The biaxial strain in the (001) plane at which Hf2N (rutile) attains a prescribed density

At which biaxial strain in the (001) plane does Hf2N (rutile) reach a density of 13.16 g/cm³, within 0.02 g/cm³? This is answered with PET-MAD-S 1.6 calculations in UPET. Only the settings 0, +0.75, +1.5 and +2.25 % are available for calculation.

Run 1 is at +2.25 % and gives 13.01 g/cm³. The search has so far given a value that is too low. We used the fact that stretching a crystal usually lowers its density to choose the next setting. That setting is +1.5 %. The result is 13.16 g/cm³. This result matches the target of 13.16 g/cm³ within the tolerance. The search ends here, after two runs.